### Formation energy as a selection criterion for crystals that contain chromium

Which of 13 crystals that contain chromium has a formation energy of -0.4507 eV/atom, within 0.0600 eV/atom? The formation energy is calculated with PBEsol in VASP 6.6.1, one candidate at a time.

For all candidates the mean atomic mass is known in advance:

| candidate | structure | mean atomic mass (u) |
|---|---|---|
| MnCrBiP | P3m1 | 87 |
| TaCr2CN2 | P3m1 | 54 |
| Hf4CrCN4 | R3m | 83 |
| VCrMo2N4 | P-6m2 | 44 |
| CrInCoCu | P4mm | 72 |
| CrAl2N3 | Pmmn | 25 |
| ZrCrMoN3 | Imm2 | 47 |
| Cr4AlS8 | F-43m | 38 |
| Cr2AlAs | P2_1 | 51 |
| CrPt3Si4 | R3 | 94 |
| Cr2SbAs | Pmn2_1 | 75 |
| VCrO4 | Pmn2_1 | 28 |
| MnCrSeS | P3m1 | 54 |

For crystals that contain chromium, earlier results indicate that a higher mean atomic mass mostly goes with a higher formation energy. The search uses this relation.

For VCrO4, chosen first, the result is -2.1788 eV/atom. A candidate with a higher mean atomic mass should bring the value up. The next one is Hf4CrCN4, whose mean atomic mass is 83 u, and it gives -1.5172 eV/atom. This is too low, so a crystal with a higher mean atomic mass is taken next: CrPt3Si4, with 94 u. It gives -0.4753 eV/atom. Since this value is within the tolerance of the target, the crystal is the one sought, found after three runs.